## Finding the biaxial strain in the (001) plane that gives SiGe (Pmm2) the wanted band gap

For SiGe (Pmm2), I look for the biaxial strain in the (001) plane that brings the band gap to 1.526 eV, with a tolerance of 0.020 eV. Each run is a PBE0@PBE calculation in GPAW. All structures come from an earlier relaxation with PBE. For this question, I am limited to 0, +0.8, +1.6 and +2.4 %.

At +2.4 % the calculation gives 1.260 eV. At the extreme setting I started from, the result was too low. With just one direction left open, +0.8 % is next, and it gives 1.536 eV. That is close enough to the target of 1.526 eV, and I stop after two runs.